For CdZnS2 (R3m), the density should reach 4.64 g/cm³, within 0.01 g/cm³. The task is to find the biaxial strain in the (0001) plane at which this happens. Each run is a PET-OMAD-S calculation in UPET. Runs are possible only at the following settings: -3, -2, -1 and 0 %.

The first calculation is at 0 %. The result is 4.59 g/cm³.

So far the result is too low. Since stretching a crystal usually lowers its density, the next setting should be -1 %. The run with -1 % gives 4.64 g/cm³.

This result is within the tolerance of the target. The search ends here.